# Matching a target electron affinity within films that contain tellurium

Which of 10 films that contain tellurium has an electron affinity of 4.17 eV, within 0.03 eV? The electron affinity is calculated for one candidate at a time with PBEsol in VASP. The following values of band gap come from earlier calculations on the candidates.

```
candidate          crystal structure                     film  band gap (eV)
Mg3HgTe2S2(11-20)               P3m1                    6.5 Å           2.05
Pb2Bi2Te5(010)                    Cm                    6.3 Å           1.06
GaInTeS(100)                  Pmn2_1                    8.2 Å           0.47
Pb2TeS(11-20)                   R-3m                    4.4 Å           1.48
CdHgTeS(11-20)                  P3m1                    6.5 Å           1.48
Na3PTeS3(001)                      –  14 Å, Te at the surface           1.65
PdTeSe(11-20)                   P3m1                    3.9 Å           0.15
CdHg4Te5(11-20)                  R3m                    4.6 Å           1.40
Ge3SnTe4(010)                     Cm                    8.4 Å           0.45
GeSnTeSe(010)                     Cm                    4.2 Å           0.63
```

Earlier results for films that contain tellurium show that those with a larger band gap mostly have a smaller electron affinity. This guides the choice of the next candidate. The first candidate is Mg3HgTe2S2(11-20), with an electron affinity of 3.48 eV. Since the value is too low, the search turns to a smaller band gap, choosing Pb2Bi2Te5(010) (1.06 eV). It gives 3.65 eV. The value falls short of the target. Next is Ge3SnTe4(010), which has a smaller band gap (0.45 eV), and it gives 4.08 eV. The result is below the target. The next candidate, PdTeSe(11-20), has a smaller band gap of 0.15 eV and gives 4.18 eV. This crystal is the one that was looked for, so the search ends after four runs.